## Finding the biaxial strain in the (001) plane at which ZnCd2S3 (C2) attains a chosen minimum direct gap

The aim here is to find at which biaxial strain in the (001) plane the minimum direct gap of ZnCd2S3 (C2) comes to 1.168 eV, within 0.007 eV. I answer this with PBEsol calculations in GPAW 26.7.0. Calculations can be carried out only at the following settings: -1, 0, +1 and +2 %.

I started the search at 0 %, which gave 1.242 eV. The result is too high, but one point cannot show the direction of change, so I added a run at +1 %. This gave 1.171 eV. The result agrees with the target within the tolerance, and the search was complete after two runs.